Among 10 films with (110) faces, the search looks for an electron affinity of 3.0 eV, within 0.1 eV. Each candidate receives its own calculation with PBE in VASP.

Each candidate already has a calculated band gap from earlier work, listed here:

| candidate | crystal structure | film | band gap (eV) |
|---|---|---|---|
| KBH4(110) | F-43m | 4.7 Å | 5.44 |
| AlInSbAs(110) | P222_1 | 13.1 Å | 0.83 |
| LaSO(110) | Cmce | 10.9 Å | 1.81 |
| Y2Sc3N5(110) | I4/mmm | 7.1 Å | 0.23 |
| Y2Sc2InN5(110) | I4/mmm | 4.7 Å | 0.36 |
| Cs2LiCl3(110) | Cmcm | 4.2 Å | 4.48 |
| BaTe(110) | rock salt | 22.6 Å | 1.30 |
| RbNaTiF6(110) | F-43m | 12.0 Å | 4.25 |
| HfReTe2S2(110) | Imm2 | 10.5 Å | 0.18 |
| LiCdAs(110) | half-Heusler | 8.9 Å | 0.53 |

In earlier results for films with (110) faces, the electron affinity is mostly smaller when the band gap is larger. The candidates are chosen with this in mind.

The search starts with LaSO(110), whose electron affinity comes out at 1.9 eV. The result falls short of the target. The search moves to a smaller band gap and takes Y2Sc3N5(110) (0.23 eV), which gives 3.0 eV. This crystal meets the target of 3.0 eV, so no further candidate follows.